**Which of the crystals that contain magnesium has the wanted effective hole mass?**

Which of 12 crystals that contain magnesium has an effective hole mass of 3.172 mₑ, within 0.100 mₑ? I calculate the effective hole mass with TPSS in VASP, one candidate at a time. The geometries were fixed in advance by a relaxation with PBEsol, and these calculations used them as they were. Earlier calculations give the minimum direct gap of each candidate, listed in the table below.

| candidate | structure | minimum direct gap (eV) |
|---|---|---|
| Mg3Cd2Te2Se3 | R3m | 0.779 |
| Mg4Te3Se | R3m | 2.244 |
| MgZnSi2N4 | Pc | 4.027 |
| MgSnO2 | P2_1/m | 2.489 |
| Mg3Hg2SeS4 | R3m | 0.405 |
| Mg6Zn2Te7Se | Imm2 | 0.756 |
| Mg2SiGeO6 | Cm | 3.590 |
| MgZn2In2O6 | R3m | 1.035 |
| MgZn2Se3 | I-4m2 | 1.904 |
| MgWO4 | I4_1/amd | 4.507 |
| MgZn2CdO4 | P3m1 | 0.473 |
| MgMoO4 | I4_1/amd | 3.799 |

Within crystals that contain magnesium, the earlier data show that a larger minimum direct gap usually means a larger effective hole mass. This guides which crystal I look at next.

First I calculate MgZn2In2O6, which gives 1.268 mₑ. Too low, so the next candidate should have a larger minimum direct gap. I pick Mg2SiGeO6, with 3.590 eV, which gives 2.774 mₑ. A straight line through the last two results puts the target at a minimum direct gap of about 4.265 eV. Of the crystals left, MgZnSi2N4 comes nearest, with 4.027 eV, and it gives 1.138 mₑ. The result for MgZnSi2N4 moved away from the target, against the rule of thumb, so the minimum direct gap is not all that counts. I carry on with the search. To bring the value up, I go to a crystal with a larger minimum direct gap: MgWO4 (4.507 eV). It gives 3.132 mₑ. That matches the target of 3.172 mₑ, and I stop after four runs.